**Searching crystals of space group Pmm2 for a target formation energy**

The task is to find, among 11 crystals of space group Pmm2, one with a formation energy of −2.245 eV/atom within 0.090 eV/atom. Candidates are calculated one after another using r2SCAN in VASP. Earlier calculations have already provided the mean nearest-neighbour distance for all the candidates, which are listed here.

\begin{tabular}{lr}
\hline
candidate & mean nearest-neighbour distance (Å) \\
\hline
YAlIn2N4 & 2.23 \\
Y2AlInN4 & 2.25 \\
LiTi2AlO6 & 1.79 \\
TlCuSeS & 2.41 \\
Al4NiCu2Rh & 2.52 \\
TiNbSiGe & 2.60 \\
TiAl3 & 2.78 \\
SiSn & 2.53 \\
WSiO4 & 1.83 \\
MgNiPI & 2.37 \\
Si5Ge3 & 2.38 \\
\hline
\end{tabular}

For crystals of space group Pmm2, previous calculations suggest that the mean nearest-neighbour distance and the formation energy tend to rise together. We choose the next candidate on that basis.

1. The first candidate is Al4NiCu2Rh, whose formation energy comes out at −0.585 eV/atom.
2. To bring the value down, we pick a crystal with a smaller mean nearest-neighbour distance: WSiO4, at 1.83 Å. This gives −2.308 eV/atom.

This is the crystal we were looking for, so the search stops here.